Among 10 crystals that contain fluorine, which one comes to a minimum direct gap of 1.56 eV, within 0.20 eV? To find out, vdW-DF-cx calculations are run in SIESTA, one crystal at a time. We already have the mean atomic mass for all candidates, as listed here.

```
candidate         structure  mean atomic mass (u)
CF4                    C2/c                  17.6
Na2NiF6               Fm-3m                  24.3
KAl2TlF8               Cmmm                  37.5
CaZnF4                 Cmmm                  30.2
SrCaF4               P4/nmm                  33.9
SrMgF4               P4/nmm                  31.3
KMgF3      cubic perovskite                  24.1
MgF2               fluorite                  20.8
CsPbF3               I4/mcm                  79.4
TlF               CsCl type                 111.7
```

The choice is guided by a trend seen earlier for crystals that contain fluorine. Those with a higher mean atomic mass mostly show a smaller minimum direct gap.

The first candidate is SrMgF4, with a minimum direct gap of 5.96 eV. The result is too high. We move to a crystal with a higher mean atomic mass, CsPbF3 (79.4 u), which gives 3.11 eV. Through the last two results a straight line suggests a mean atomic mass near 105.6 u. TlF, at 111.7 u, is the nearest of the remaining candidates and gives 1.62 eV. Since this lies within the tolerance, the search ends with this crystal.